Aim: find which of 16 crystals that contain oxygen reaches a band gap of 3.02 eV, give or take 0.20 eV. Method r2SCAN+D4, program VASP 6.6.1, one crystal at a time. Before these calculations I had relaxed all crystal structures with PBE. I already have the mean atomic mass for each of them:

```
candidate	mean atomic mass (u)
ZnCdO2 (P-4m2)	52.4
Mg2AlGaIn2O8 (Pm)	35.9
Al3GaO6 (R-3)	24.7
Al3BiO6 (Cm)	38.6
AlInCu2O4 (P-3m1)	41.6
In2CdO4 (spinel)	58.0
GaIn3O6 (R3)	51.0
AlInO3 (R3c)	38.0
SiCO4 (C222_1)	17.3
GaInCuO4 (R3m)	44.6
La4N2O3 (P-6m2)	70.2
GaCuO2 (P3m1)	41.3
GaCuO2 (R3m)	41.3
MgGa2O4 (R3m)	32.5
MgZn6O7 (Imm2)	37.8
La4Bi2O3 (P-6m2)	113.5
```

Earlier results for crystals that contain oxygen show that those with a higher mean atomic mass mostly have a smaller band gap. I use this to choose the next candidate.

Run 1 is MgZn6O7, giving 1.33 eV. Too low. I switch to a lower mean atomic mass, choosing SiCO4 at 17.3 u: 6.96 eV. Taking the last two results as a straight line, the target lies at a mean atomic mass near 31.6 u, so I calculate MgGa2O4 (32.5 u) next: 2.95 eV. That is the one. I stop here.